BN (single layer): adjusting biaxial strain in its plane to reach a chosen electron affinity

We want to find the biaxial strain in its plane at which the electron affinity of BN (single layer) reaches 1.33 eV, within 0.01 eV. To answer this, we run calculations with PBE in GPAW. Our runs are limited to the settings 0, +0.75, +1.5 and +2.25 %.

We start at 0 % and obtain 1.16 eV. I start at one end of the range, and the result falls short. This leaves settings on one side only. With +0.75 %, the value becomes 1.25 eV. A linear estimate from the last two points puts the target at about +1.42 %. The closest setting available is +1.5 %, and it yields 1.33 eV. Since the value is within the tolerance, the search ends.